Task: among 12 crystals of space group Im-3m, find one with a longitudinal speed of sound of 4.82 km/s ± 0.09 km/s. Each candidate is calculated separately with PET-OMat-S in UPET. The mean atomic mass of each candidate, known beforehand, is listed below.

| candidate | mean atomic mass (u) |
|---|---|
| InNi4Ge3 | 70.9 |
| Al3InNi4 | 53.8 |
| Hf3VCo4 | 102.8 |
| Al4RhIr3 | 98.4 |
| Ga4FeIr3 | 113.9 |
| LiMg4B3N6 | 15.8 |
| Al4NiRu3 | 58.7 |
| Al4Ni3Ru | 48.1 |
| Al4RhRu3 | 64.3 |
| Sc4AlRu3 | 63.8 |
| Ti3Mo5 | 77.9 |
| Ga4Fe | 66.9 |

In earlier results for crystals of space group Im-3m, mean atomic masses and longitudinal speeds of sound mostly move in opposite directions: a higher mean atomic mass, a lower longitudinal speed of sound. The selection follows this trend.

Sc4AlRu3 comes first and gives 5.67 km/s. Too high, so next comes a crystal with a higher mean atomic mass: Ti3Mo5, at 77.9 u. It gives 4.98 km/s. Above the target. Next is Al4RhIr3, whose mean atomic mass is higher at 98.4 u, with a result of 5.42 km/s. With Al4RhIr3 the result moved the wrong way, which shows that the mean atomic mass does not account for everything. Since that is too high, Ga4FeIr3, with a higher mean atomic mass of 113.9 u, is next. Result: 4.81 km/s. This is the crystal that was looked for. Total: four runs.